Out of 10 crystals of space group C2, I want one whose density comes to 9.2 g/cm³ within 0.2 g/cm³. The calculations use r2SCAN in the unnamed code, and I do them for one candidate at a time. I start from the mean atomic mass, which is available for all candidates:

| candidate | mean atomic mass (u) |
|---|---|
| Ag3Au2Pt | 152 |
| Si3C | 24 |
| Zn2Cd4Te3S3 | 88 |
| AlGa2In3Sb4P2 | 88 |
| Cu3Si2GeP6 | 42 |
| Lu4S5O | 88 |
| Li2Al2Te3Se | 66 |
| AgAuSn3 | 132 |
| Fe2TeSO8F2 | 31 |
| LaYSi2O7 | 36 |

Earlier results for crystals of space group C2 show that those with a higher mean atomic mass mostly have a higher density. I used this to guide the choice.

1. The first candidate is Lu4S5O, with a density of 6.7 g/cm³.
2. Below the target, so next comes AgAuSn3, whose mean atomic mass is higher at 132 u. It gives 9.2 g/cm³.

That matches the target of 9.2 g/cm³, and the search ends after two runs.